The question is which biaxial strain in the (001) plane gives CaCdSn2 (P4/mmm) a maximum zone-centre phonon frequency without LO shift of 190.24 cm⁻¹, with a tolerance of 0.40 cm⁻¹. Runs with PBE in VASP 6.6.1 settle it. Our calculations admit no settings other than -1.2, 0, +1.2 and +2.4 %.

The first run, at +1.2 %, gives 185.49 cm⁻¹. This value is too low, and one run does not tell us which way to go, so we add a second run at +2.4 %. It gives 181.66 cm⁻¹. The last two runs, joined by a straight line, point to roughly -0.3 %. We choose 0 %, the nearest available setting, and find 188.41 cm⁻¹. A linear estimate from the last two runs places the target near -0.7 %. We run at -1.2 %, the closest available setting, and obtain 190.14 cm⁻¹. The value falls within the tolerance, which concludes the search.